The task is to find, among 13 crystals that contain gallium, one whose Debye temperature is 521.98 K, within 20.00 K. I calculate candidates one by one with PET-OMat-S in UPET.

Each candidate's mean atomic mass, already known beforehand, is in the table below.

```json
[
  {"candidate": "CaMgGaAgSe4 (I-4)", "mean atomic mass (u)": 69.7},
  {"candidate": "Sc4Ga3N7 (C2/m)", "mean atomic mass (u)": 34.8},
  {"candidate": "Ga2In3As2P3 (R3m)", "mean atomic mass (u)": 72.7},
  {"candidate": "Ga3CoCu (P3m1)", "mean atomic mass (u)": 66.3},
  {"candidate": "Ga3InSbN3 (Pmm2)", "mean atomic mass (u)": 61.0},
  {"candidate": "AlGaIn2Sb4 (Cm)", "mean atomic mass (u)": 101.7},
  {"candidate": "GaBP2 (I2_12_12_1)", "mean atomic mass (u)": 35.6},
  {"candidate": "Al6GaSb7 (I-4m2)", "mean atomic mass (u)": 77.4},
  {"candidate": "Ga6AsN5 (P31m)", "mean atomic mass (u)": 46.9},
  {"candidate": "Al2GaInSbAs3 (Pm)", "mean atomic mass (u)": 73.1},
  {"candidate": "Ga4Co6GeSn3 (C2)", "mean atomic mass (u)": 75.8},
  {"candidate": "Al5GaSb3As2P (Pm)", "mean atomic mass (u)": 62.6},
  {"candidate": "AlGa4As5 (I-4)", "mean atomic mass (u)": 68.0}
]
```

For crystals that contain gallium, earlier results show the Debye temperature mostly falling as the mean atomic mass rises. I use this to pick the next candidate.

First comes GaBP2. Its Debye temperature is 602.48 K.

Too high, so I move to a higher mean atomic mass. Ga6AsN5 has 46.9 u and comes out at 529.49 K.

It falls within the tolerance, so this crystal is the one, found after two runs.